## Matching a required band gap within crystals that contain hafnium

The task is to identify which of 9 crystals that contain hafnium reaches a band gap of 2.062 eV within 0.080 eV. Calculations with PBE in CP2K 2026.2 treat one candidate at a time. The geometries had been optimized with PBEsol prior to the calculations reported here. Each candidate's mean atomic mass is known in advance and appears in the following table.

```
candidate   structure  mean atomic mass (u)
Zr2HfS6         P-3m1                 61.48
ZrHf2GeO8        Amm2                 54.07
HfMo2N3          C2/m                 68.74
HfTiN          Pmn2_1                 80.12
Zr2Hf2TiN5       Immm                 65.73
HfSnO4          P-4m2                 60.20
Sr3HfSn2O9     P4/mmm                 54.85
HfSiC2         P6_3mc                 57.65
HfNb2Mo3N6       P3m1                 61.35
```

Within crystals that contain hafnium, earlier results link a higher mean atomic mass to a smaller value of band gap in most cases. The candidates are chosen accordingly.

The first candidate is HfMo2N3, with a band gap of 0.000 eV.

This result is too low, so the next candidate has a lower mean atomic mass: ZrHf2GeO8, with 54.07 u. It gives 2.537 eV.

A linear estimate from the last two results puts the target near a mean atomic mass of 56.82 u. The nearest remaining candidate is HfSiC2 (57.65 u), which yields 1.075 eV.

From a linear estimate, the target corresponds to a mean atomic mass of about 55.23 u. The search continues with Sr3HfSn2O9, whose mean atomic mass of 54.85 u is nearest, and obtains 1.844 eV.

The search ends without a match. According to the results obtained and the rule guiding the search, the wanted crystal should have a mean atomic mass between 54.07 u and 54.85 u, yet no candidate still untried falls in this range. The nearest value, 1.844 eV, belongs to Sr3HfSn2O9.